## Determination of the pressure that gave Zr3HfS8 (P-42m) the wanted band gap

At which pressure does the band gap of Zr3HfS8 (P-42m) come to 0.58 eV, within 0.01 eV? GFN1-xTB calculations in tblite 0.8.0 were used to find out. Only the settings 0, 1.5, 3 and 6 GPa were available for runs.

The starting point was 0 GPa. The result was 0.71 eV. The initial setting was at one end of the range, and the result was too high. All remaining candidates lay on one side of it. The next run used 1.5 GPa and gave 0.61 eV. The result moved toward the target without reaching it. The search continued to 3 GPa, which gave 0.58 eV. This was within the tolerance, and the search ended after three runs.

All runs from the steps above were collected in the table below, earliest first.

```
pressure (GPa)	band gap (eV)
0	0.71
1.5	0.61
3	0.58
```